Share of Br replaced by I as a means to set the lattice parameter b of BiBrO (Pnma)

The question is at which share of Br replaced by I the lattice parameter b of BiBrO (Pnma) reaches 3.9081 Å, within 0.0090 Å. Calculations with r2SCAN in the unnamed code answer it. The available runs are limited to 0, 25, 50, 75 and 100 %.

The first run, at 75 %, gives 4.0464 Å. This is too high. One run does not show which way to go. So a second run is made at 100 %. It gives 4.1029 Å.

A straight line through the last two runs reaches the target at about 14 %. The nearest setting available is 25 %. It gives 3.9521 Å. By a linear estimate from the last two runs, the target lies at about 3 %. The next run is at 0 %, the closest setting. It gives 3.9134 Å. This meets the target of 3.9081 Å within the tolerance. The search is complete.